I searched for the biaxial strain in the (001) plane that gave PaYO4 (I4_1/amd) a density of 8.07 g/cm³ within 0.03 g/cm³, calculating each setting with r2SCAN in the unnamed plane-wave code. Only the settings 0, +1.5, +3 and +4.5 % were available for runs, so I could not check anything in between.

I started at 0 %, which gave 8.26 g/cm³. Since stretching a crystal usually lowers its density and the current value was too high, the next run went to +1.5 %. That run gave 8.08 g/cm³. Since that was close enough to 8.07 g/cm³, no further runs were needed.